### Value of share of K replaced by Cs giving a required Debye temperature for K6ZnSe4 (P6_3mc)

Runs with PET-OMat-S in UPET 0.3.1 determine at which share of K replaced by Cs the Debye temperature of K6ZnSe4 (P6_3mc) comes to 137.56 K, within 2.00 K. The available settings are limited to 25, 50, 83.3 and 100 %.

A first run at 25 % yields 162.37 K. The result of the first run, made at an end of the range, is too high. Only settings on one side are left, and 50 % comes next, giving 136.44 K. This is within the tolerance. The search is complete after two runs.